The question here is the strain along [0001] under uniaxial stress at which ScCuS2 (P3m1) attains a mean nearest-neighbour distance of 2.355 Å, within 0.001 Å, and it is answered by calculations with MACE-MPA-0 in MACE. Runs could be performed at -2.4, -1.6, -0.8 and 0 % and at no other settings.

Starting at -1.6 %, the value obtained is 2.353 Å.

Here the value was too low, and stretching a crystal usually moves its atoms apart. The next setting chosen on that basis was -0.8 %, giving 2.358 Å.

In the end, none of the available settings is suitable. The target of 2.355 Å sits between the results of -1.6 % and -0.8 %, neither of which is close enough. The best available is -1.6 %, at 2.353 Å, while linear interpolation points to about -1.28 %.